The volume per atom of Ti2MnNiO6 (R3) should come to 10.20 Å³, within 0.02 Å³. I searched for the biaxial strain in the (10-10) plane that does this, using rigid-ion Morse in LAMMPS 22 Jul 2025. Keep in mind that the settings are limited to -3, -2, -1 and 0 %.

I started at -3 %. That gave 10.09 Å³. The value is too low. From physics, stretching a crystal usually gives it more volume. So the next run uses -2 %. The result is 10.21 Å³. This lies within the tolerance of the target. The search took two runs. Between the runs, an interpolation puts exactly 10.20 Å³ near -2.08 %.